This part concerns Rb2S (antifluorite). Using LDA calculations in ABINIT, I search for the pressure at which its lattice parameter a is 7.1916 Å, give or take 0.0200 Å. My runs are restricted to 0, 2, 4 and 6 GPa.

My first calculation was at 0 GPa. The result is 7.5237 Å. The value so far was too high. Since pressure usually shortens the lattice parameters, I moved to 2 GPa, on the side this points to, and obtained 7.3252 Å.

A straight line through the last two runs reaches the target at about 3.3 GPa. The nearest available setting is 4 GPa, which gives 7.1793 Å. This is within the tolerance, so I stopped the search after three runs.